To find which of 11 crystals of space group P-3m1 comes within 0.8 Å³ of a volume per atom of 29.7 Å³, I ran TPSS in VASP for one candidate at a time.

The candidates and their known mean atomic masses are as follows.

```
candidate,mean atomic mass (u)
Si2Ge,42.9
Na2PtC2,53.0
BaMg2Bi2,120.8
SiGe3,61.5
HfMoN2,75.6
Rb2PtC2,78.0
K2PtC2,59.5
ZrMoN2,53.8
Cs2PtC2,97.0
MgBe2N2,14.1
Hf2SiN4,63.0
```

In earlier results for crystals of space group P-3m1, the volume per atom was mostly larger where the mean atomic mass was higher. I took this as the guide for the search.

1. BaMg2Bi2 comes first. The calculation gives 34.4 Å³.
2. The value is too high, so a lower mean atomic mass is needed. Rb2PtC2, at 78.0 u, gives 27.1 Å³.
3. The linear estimate from the last two results is a mean atomic mass of about 93.2 u. The closest remaining candidate is Cs2PtC2, at 97.0 u, giving 29.8 Å³.

This crystal is the one being sought, so the search ends after three runs.